Runs with PBE in the unnamed code are used to find the pressure at which LiPbN (P4_2/mmc) has a change in volume per atom of -2.56 %, to within 0.30 %. Calculations are available only at the following settings: 1.5, 3, 4.5 and 6 GPa.

Starting at 4.5 GPa, the result is -6.57 %. This is too low, and one run does not show which way to move, so a second run is made at 6 GPa. It gives -8.38 %.

The last two runs, joined by a straight line, point to about 1.2 GPa. The nearest setting that can be used is 1.5 GPa, giving -2.43 %. That is close enough to -2.56 %, and no further runs are made. In total three runs were needed.